Calculations at the PBE level with VASP 6.6.1 were used to find the pressure for which the volume per atom of Sn2Se6C (C222) equals 31.5 Å³ to within 0.2 Å³. Runs can be performed only at the settings 0, 1.5, 3 and 4.5 GPa, and no intermediate values are accessible.

At 0 GPa, a value of 35.1 Å³ was obtained. The value obtained so far was too high. Since pressure lowers the volume per atom, the search moved to 1.5 GPa, which gave 32.9 Å³.

A straight line through the last two runs reaches the target at about 2.5 GPa. The nearest available setting, 3 GPa, gave 31.4 Å³. The target of 31.5 Å³ is thus met within the tolerance, and the search was concluded after three runs.